Among 10 crystals that contain indium, we want one whose effective electron mass comes to 0.057 mₑ, within 0.010 mₑ. Calculations run one candidate at a time with TASK in GPAW 26.7.0. The crystal structures used here had been relaxed beforehand with PBEsol.

Below is the band gap of each candidate, as found in earlier calculations.

| candidate | band gap (eV) |
|---|---|
| AlInP2 (P3m1) | 2.38 |
| NaInO2 (R-3m) | 3.83 |
| InN (wurtzite) | 0.50 |
| In2TeS (Pmn2_1) | 1.32 |
| In3CuP2Te2 (P-4m2) | 0.77 |
| NaInSe2 (R-3m) | 2.25 |
| In4TeS3 (Pm) | 1.07 |
| ScAlGaInO6 (Cm) | 4.77 |
| InAlSb2 (P3m1) | 1.34 |
| InAs (zinc blende) | 0.68 |

To pick the next candidate, it helps that in earlier results for crystals that contain indium, those with a larger band gap mostly had a larger effective electron mass.

1. Our first calculation is for AlInP2 and gives 0.410 mₑ.
2. Being too high, this points towards a smaller band gap. The candidate InN, with a band gap of 0.50 eV, gives 0.053 mₑ.

So this is the one, and no further candidates need checking.